# Adjusting the mean nearest-neighbour distance of HfB2 (P6/mmm) by shear strain between [1-100] and [11-20]

The question for HfB2 (P6/mmm) is at which shear strain between [1-100] and [11-20] its mean nearest-neighbour distance reaches 2.0005 Å, within 0.0020 Å. We answer it with LDA calculations in SIESTA. The calculations can only be run at the following settings: 0, +1.5, +3 and +4.5 %.

We start at 0 % and obtain 2.0224 Å. Since the first run, made at the end of the range, gave a value that was too high, every setting that could lower it lies on the same side. We take +3 % next and find 2.0014 Å. This agrees with the target within the tolerance, which concludes the search.